Calculations with PET-OMat-S in UPET are used to determine the biaxial strain in the (001) plane at which the density of SiSn3C4 (P-43m) equals 5.94 g/cm³, within 0.02 g/cm³. Runs can be performed at -2.4, -1.2, 0, +1.2 and +2.4 %, and at no other setting.

The first run, at 0 %, gives 6.10 g/cm³. It is known that stretching a crystal usually lowers its density. As the value was too high, the search moved to +2.4 %, and the result was 5.93 g/cm³. The deviation from the target is within the tolerance. The search therefore ends.